At what share of Te replaced by S does SnPb4Te4Se (Imm2) have a lattice parameter b of 6.005 Å, within 0.020 Å? This is determined by calculation, using PBE in GPAW 26.7.0. The settings that can be calculated are 0, 25, 50, 75 and 100 %. Values in between cannot be run.

Starting at 75 %, the value obtained is 6.162 Å. Too high, and the direction is not yet known, so a second point was taken at 100 %, giving 6.015 Å. The result is within tolerance of the target of 6.005 Å, and the search closes here.